Which biaxial strain in the (100) plane gives Na4Mn4As3P (P4mm) a volume per atom of 18.29 Å³, within 0.04 Å³? Calculations with PBEsol, carried out in VASP 6.6.1, settle this. Calculations are available only at -0.8, 0, +0.8 and +1.6 %.

Starting at 0 %, the calculation returns 18.54 Å³. So far the value is too high. The relevant fact is that stretching a crystal usually gives it more volume. Accordingly, −0.8 % is tried next. Its result is 18.30 Å³. This meets the target of 18.29 Å³ within the tolerance. Two runs were needed in total.